The question was at which biaxial strain in the (0001) plane the band gap of Si3Ge3N8 (R3) reached 5.40 eV, within 0.03 eV. It was answered with DD-r2SCANH calculations in VASP 6.6.1. The crystal structures had been relaxed with PBEsol before these calculations. Runs were available for -1.5, -0.75, 0, +0.75 and +1.5 %, and only for these.

Starting at +0.75 %, the calculation returned 5.01 eV. The value was below the target. With one run only the direction was unknown, so −0.75 % was tried next, giving 5.32 eV.

The direction was right but the target was not yet reached, so a run at −1.5 % followed, giving 5.40 eV. The search ended here, since the result was within the tolerance.